Calculations with PBE+D3(BJ) in VASP are used to determine the pressure at which the volume per atom of Ti2CS2 (I4/mmm) equals 16.51 Å³, within 0.10 Å³. The settings at which a calculation may be performed are restricted to 0, 2, 4, 6 and 8 GPa.

The first run, at 6 GPa, gives 14.90 Å³. It is known that pressure lowers the volume per atom. With the current value too low, the setting is therefore moved to 2 GPa, and 15.83 Å³ is obtained.

If the last two points are joined by a straight line, the target is met at roughly -0.9 GPa. At 0 GPa, the nearest setting that can be used, the result is 16.57 Å³. The target of 16.51 Å³ is thus met within the tolerance, and the search is complete after three runs.